Which of 10 crystals of space group P-3m1 has a band gap of 0.44 eV, within 0.04 eV? The band gap is calculated with PBE+D3(BJ) in CP2K, one candidate at a time. Earlier calculations supply the following values of formation energy:

```
candidate  formation energy (eV/atom)
CaMg2Bi2                       -0.560
BaAg2S2                        -0.953
CaCd2P2                        -0.589
MgB2F8                         -2.957
Zn3TeSe2                       -0.357
Ga2TeSe                        -0.422
Cd3TeSe2                       -0.415
Mg6SeSO4                       -1.983
BiSe                           -0.338
PbBi4Te7                       -0.269
```

For crystals of space group P-3m1, earlier results link a higher formation energy to lower values of band gap in most cases, which guides the choice of candidate.

The first candidate is Cd3TeSe2, with a band gap of 0.00 eV. Too low. Moving to a lower formation energy, the next candidate is CaMg2Bi2 (-0.560 eV/atom), which yields 0.60 eV. This is above the target. A candidate with a higher formation energy should help, and Ga2TeSe has one, at -0.422 eV/atom. Its result is 0.46 eV. Being close enough to 0.44 eV, this crystal ends the search.